Calculations with PBEsol, carried out in GPAW, were used to determine the biaxial strain in the (0001) plane at which the mean nearest-neighbour distance of SiC3 (R3m) equals 1.6497 Å within 0.0008 Å. The search is restricted to the computed settings, namely -0.75, 0, +0.75 and +1.5 %.

At 0 %, the initial calculation yields 1.6389 Å. As stretching a crystal usually moves its atoms apart, and the value obtained so far was too low, the search continued with +0.75 %. The result was 1.6443 Å.

A straight line through the last two runs reaches the target at about +1.50 %. The nearest available setting is +1.5 %, which gives 1.6497 Å. This is within the tolerance, and the search ends here.